For KH (rock salt), the share of K replaced by Na yielding a volume per atom of 17.82 Å³ to within 0.40 Å³ is sought. r2SCAN+D3(BJ) calculations with GPAW 26.7.0 are used for this purpose. Runs could be performed at 0, 25, 50, 75 and 100 % only.

The first run, at 100 %, gives 13.35 Å³. The value from the first run at an extreme setting was found to be too low, which left settings on one side only. 75 % was taken next and gave 15.83 Å³. The target is estimated at roughly 55 % by a straight line through the last two points. The calculation is performed at the nearest available setting, 50 %, giving 17.98 Å³. The target of 17.82 Å³ is thus met within the tolerance, and no further runs were required.